Calculations with PET-OMAD-S+D3(BJ) in UPET 0.3.1 determine the pressure that brings the basal-plane lattice thermal conductivity at 300 K of CaClF (P4/nmm) to 6.30 W/(m K) within 0.20 W/(m K). Runs are possible only at 0, 2, 4 and 6 GPa.

Starting at 0 GPa, the result is 5.12 W/(m K).
With the value from the extreme setting too low, the search moves inward to 4 GPa, which gives 7.73 W/(m K).
By a straight line through the last two runs, the target lies at about 1.8 GPa. Run at 2 GPa, the nearest available: 6.43 W/(m K).
That matches 6.30 W/(m K) within tolerance, and the search stops here, after three runs.